For Ge6TeSe5 (C2/m), a mean nearest-neighbour distance of 2.683 Å is wanted, within 0.001 Å. The strain along [010] under uniaxial stress that gives it is found from r2SCAN calculations in VASP. Calculations can be carried out at -1, -0.5, 0, +0.5 and +1 %, and at no other settings.

A first run at −0.5 % gives 2.676 Å.
+0.5 % is chosen next. The reason is that the current value is too low and stretching a crystal usually moves its atoms apart. The run at +0.5 % gives 2.683 Å.
This lies within the tolerance of the target. The search is finished after two runs.